Selecting a crystal with a target band gap from crystals that contain tin

The aim is to identify, among 9 crystals that contain tin, one with a band gap of 3.647 eV within 0.100 eV, and to this end the candidates are calculated one at a time with B3LYP in the unnamed plane-wave code. The crystal structures used in these calculations had previously been relaxed with PBEsol.

The table below lists the candidates together with their mean atomic mass, which is already known.

| candidate | structure | mean atomic mass (u) |
|---|---|---|
| SnO2 | I4_1/amd | 50 |
| SiGeSn2O8 | Cmm2 | 39 |
| Sn2SeS3 | R-3m | 69 |
| Ba2Ti3SnO9 | P4/mmm | 45 |
| SnO2 | I-42d | 50 |
| Si3SnO8 | Cmmm | 28 |
| Sn4TeSeS6 | R3m | 73 |
| ZnSnO2 | P3m1 | 54 |
| SnPb3Te2Se2 | R3m | 144 |

Earlier results for crystals that contain tin show that those with a higher mean atomic mass mostly have a smaller band gap, and this trend guides the choice of candidates.

Starting with ZnSnO2, the calculation gives a band gap of 1.029 eV. Because the value is below the target, Si3SnO8 is tried next, since its mean atomic mass of 28 u is lower. It returns 5.699 eV. A straight line through the last two results puts the target at a mean atomic mass of about 39 u. Among the remaining candidates, SiGeSn2O8 comes nearest, with 39 u, and it gives 3.622 eV. It follows that this is the crystal being looked for, found after three runs.